Crystals of space group Pm that contain arsenic and the search for a wanted longitudinal speed of sound

Which of 9 crystals of space group Pm that contain arsenic has a longitudinal speed of sound of 4.1 km/s, within 0.1 km/s? We calculate the longitudinal speed of sound with PET-OMAD-S in UPET, one candidate at a time. The following table lists the mean atomic mass of each candidate, which is known beforehand.

| candidate | mean atomic mass (u) |
|---|---|
| Ga5InSb2As4 | 84 |
| In4As2PN | 82 |
| Ag6AsPTe8 | 111 |
| Al3SbAs3P | 57 |
| GaIn3SbAs3 | 95 |
| AlIn3As3P | 78 |
| AlIn5Sb4AsN | 98 |
| Al3InAs4 | 62 |
| Ga5InAs4P2 | 69 |

The choice of the next candidate follows a trend seen in earlier results for crystals of space group Pm that contain arsenic: a higher mean atomic mass mostly comes with a lower longitudinal speed of sound.

The search starts with In4As2PN. Its longitudinal speed of sound is 4.3 km/s. The value lies above the target. We therefore choose Ga5InSb2As4, with a higher mean atomic mass of 84 u, and obtain 4.1 km/s. The result meets the target of 4.1 km/s, so this crystal is the one sought.